**Choice of pressure for a target mean nearest-neighbour distance of GeO2 (rutile)**

Target: a mean nearest-neighbour distance of 1.843 Å for GeO2 (rutile), within 0.002 Å. The pressure is varied, and each run is calculated with LDA in VASP 6.6.1. Only the settings 0, 4, 8, 12 and 16 GPa are accessible to the calculations.

At 0 GPa, the first run yields 1.874 Å. As the value is too high and pressure usually brings the atoms closer together, the next run uses 4 GPa. The result is 1.868 Å. A straight line through the last two runs reaches the target at about 20.7 GPa. The nearest available setting, 16 GPa, gives 1.844 Å. The result meets the target of 1.843 Å within tolerance, so the search stops here, after three runs.